Using PBEsol in VASP, we calculate the minimum direct gap of 11 crystals of space group P6_3mc one at a time until one lies within 0.07 eV of 4.08 eV. The table below lists the formation energy of each candidate from earlier calculations.

```
candidate  formation energy (eV/atom)
Zn2CdTe3                      −0.3687
Al5C3N                        −0.3759
CaAlAsO                       −1.8875
LiAlPF                        −1.2747
MgZnCdTe3                     −0.5105
CaGaAsO                       −1.6480
LiCoO2                        −1.5716
CuSeCN                         0.2856
HgPbTe2                       −0.1053
ZnCdSe2                       −0.5851
TiSiO4                        −2.9624
```

Earlier results for crystals of space group P6_3mc show that those with a higher formation energy mostly have a smaller minimum direct gap. This guides the choice of the next candidate.

We start with Al5C3N and obtain a minimum direct gap of 1.49 eV.

We need a higher value and therefore a lower formation energy. The next candidate, TiSiO4 (−2.9624 eV/atom), yields 4.09 eV.

With this result the target of 4.08 eV is met, and the search among the crystals is complete.